We want the pressure at which the volume per atom of TaNb2AsO10 (Pm) comes to 13.056 Å³, give or take 0.060 Å³. Calculations with PBEsol in VASP 6.6.1 should tell us. The choice is restricted to the settings we can actually run, which are 0, 4, 8, 12 and 16 GPa.

The first run, at 0 GPa, gives 13.241 Å³. So far the result is too high. We know that pressure lowers the volume per atom, so that points to 8 GPa as the next setting. It gives 12.706 Å³. A linear estimate from the last two points puts the target near 2.8 GPa, so we run the closest setting, 4 GPa, and get 12.954 Å³. No setting hits the target. The target of 13.056 Å³ falls between the results for 0 GPa and 4 GPa, but neither lands within the tolerance. The closest is 4 GPa, at 12.954 Å³. A straight line between the two puts the target at roughly 2.6 GPa.